# Screening crystals that contain gadolinium by net spin moment per atom

This page tracks a search among 12 crystals that contain gadolinium. The goal is a net spin moment per atom of 3.64 μB, give or take 0.10 μB. Candidates are calculated one by one with PBEsol in VASP.

Earlier calculations give the mean nearest-neighbour distance of each candidate. The table below lists them.

\begin{tabular}{lr}
\hline
candidate & mean nearest-neighbour distance (Å) \\
\hline
Gd2TiAlO6 (Fm-3m) & 2.0253 \\
GdYPt2Bi2 (R3m) & 2.8791 \\
GdPtSb (half-Heusler) & 2.8443 \\
GdBi (rock salt) & 3.1469 \\
GdAgGe (P-62m) & 2.7968 \\
GdCu5 (P6/mmm) & 2.5433 \\
GdTiO3 (cubic perovskite) & 2.0915 \\
GdNbO4 (C2/c) & 1.9578 \\
GdY (WC type) & 3.4951 \\
Gd2MnFeSi2 (P-4m2) & 2.5417 \\
GdAg (CsCl type) & 3.1273 \\
GdAs (P6\_3/mmc) & 2.8450 \\
\hline
\end{tabular}

Earlier results for crystals that contain gadolinium show a trend. Those with a larger mean nearest-neighbour distance mostly have a larger net spin moment per atom. We use this to guide the choice. Candidate 1 is GdNbO4. It gives 1.17 μB. The value falls short. GdAg has a larger mean nearest-neighbour distance, namely 3.1273 Å. We calculate it and get 3.60 μB. This is the crystal the search was after. It took two runs to find it.